**Finding the pressure that gives Al2GaAs2P (P3m1) a chosen maximum zone-centre phonon frequency without LO shift**

For Al2GaAs2P (P3m1), what pressure gives a maximum zone-centre phonon frequency without LO shift of 441 cm⁻¹ within 2 cm⁻¹? Calculations with PBEsol, done in VASP 6.6.1, will tell us. Runs were not possible at arbitrary settings. We could use 0, 1.5, 3, 4.5 and 6 GPa and no others.

Our first calculation is at 0 GPa. The result is 410 cm⁻¹.

We started at the edge of the range of settings. That result was too low, which left only the settings on one side as candidates. Of these, 3 GPa came next, with a result of 431 cm⁻¹.

Drawing a straight line through the last two results, we expect the target near 4.4 GPa. We take the closest setting we can, 4.5 GPa, and get 441 cm⁻¹.

The value is within the tolerance, which completes the search after three runs.